## Selecting from crystals that contain silicon by Fermi velocity

The aim is to find, among 12 crystals that contain silicon, a crystal whose Fermi velocity is 8.826 ×10⁵ m/s to within 0.400 ×10⁵ m/s. Candidates are calculated one after another using r2SCAN in GPAW. The geometries were not optimised in these runs but taken from relaxations performed with LDA. Each candidate is listed below together with its known mean atomic mass.

```
candidate              mean atomic mass (u)
CoSi2 (fluorite)                      38.37
GaSi (NiAs type)                      48.90
NiMoSi (half-Heusler)                 60.91
Si2GeC (R3m)                          35.20
GaSi (zinc blende)                    48.90
NbSi2 (I4/mmm)                        49.69
TaNiSi (half-Heusler)                 89.24
GaSi (I-4m2)                          48.90
NiSi2 (fluorite)                      38.29
GaSi (rock salt)                      48.90
RuSi2 (fluorite)                      52.41
GaSi (CsCl type)                      48.90
```

Earlier results for crystals that contain silicon show that those with a higher mean atomic mass mostly have a lower Fermi velocity. This relation guides the choice of the next candidate.

NiMoSi is calculated first. Its Fermi velocity is 1.965 ×10⁵ m/s.

The result is too low, so a crystal with a lower mean atomic mass is taken next: NiSi2, with a mean atomic mass of 38.29 u. It gives 6.580 ×10⁵ m/s.

The last value being too low, Si2GeC follows, with a lower mean atomic mass of 35.20 u. It returns 8.604 ×10⁵ m/s.

This crystal therefore meets the requirement, and the search concludes after three runs.